Which of 11 crystals of space group P6_422 has a minimum direct gap of 2.5 eV, to within 0.2 eV? We calculate the minimum direct gap with r2SCAN in VASP, one candidate at a time. Earlier calculations give the following values of mean nearest-neighbour distance for the candidates.

```
candidate  mean nearest-neighbour distance (Å)
TiO2                                      1.81
MoSi2                                     2.56
WSi2                                      2.56
ZnTe                                      2.69
SnO2                                      1.93
GeO2                                      1.73
AlPO4                                     1.55
SiO2                                      1.61
CO2                                       1.39
CrSi2                                     2.45
MgTe                                      2.83
```

For crystals of space group P6_422, previous results suggest that the minimum direct gap is mostly smaller where the mean nearest-neighbour distance is larger. The choice is guided by this.

We calculate SiO2 first and obtain 6.5 eV.

The result lies above the target. We therefore move to CrSi2, with a larger mean nearest-neighbour distance of 2.45 Å, and obtain 0.8 eV.

The value is below the target, so we turn to a crystal with a smaller mean nearest-neighbour distance. For SnO2, at 1.93 Å, the result is 2.6 eV.

So this crystal is the answer, matching 2.5 eV closely enough.